Selection of crystals of space group Pmn2_1 by mean nearest-neighbour distance

The aim is to identify, among 11 crystals of space group Pmn2_1, a crystal with a mean nearest-neighbour distance within 0.04 Å of 2.67 Å. The mean nearest-neighbour distance is obtained with PBE in Quantum ESPRESSO for a single candidate at a time.

The following table gives the mean atomic mass of every candidate, which is available beforehand:

| candidate | mean atomic mass (u) |
|---|---|
| CdPbTe2 | 143.70 |
| HfPtSi2 | 107.44 |
| PdRuGe2 | 88.19 |
| HfWO5 | 63.19 |
| TiSiO4 | 23.32 |
| NiPt2Ge | 130.37 |
| TiMoSi2 | 50.00 |
| MgCdTe2 | 97.98 |
| BaSrZr2O6 | 50.34 |
| Nb4CN3 | 53.21 |
| CsTlPb2Br6 | 123.11 |

The selection is guided by a trend found earlier for crystals of space group Pmn2_1: those with a higher mean atomic mass tend to have a larger mean nearest-neighbour distance.

The first candidate is TiSiO4, for which the mean nearest-neighbour distance comes out as 1.84 Å. A higher mean atomic mass is called for, as the last value was too low. For CsTlPb2Br6, with a mean atomic mass of 123.11 u, the calculation gives 3.12 Å. According to a linear estimate, a mean atomic mass of approximately 88.03 u should meet the target. The nearest of the remaining crystals is PdRuGe2, whose mean atomic mass is 88.19 u, and the calculation gives 2.49 Å. On a linear estimate from the two most recent results, the target corresponds to a mean atomic mass near 98.17 u. The closest remaining candidate is MgCdTe2, at 97.98 u. Its result is 2.83 Å. The search is concluded with a negative result. According to the results so far and the rule applied, the mean atomic mass of the sought crystal ought to lie in the interval from 88.19 u to 97.98 u. Every untried candidate lies outside it. The closest value recorded is 2.83 Å, for MgCdTe2.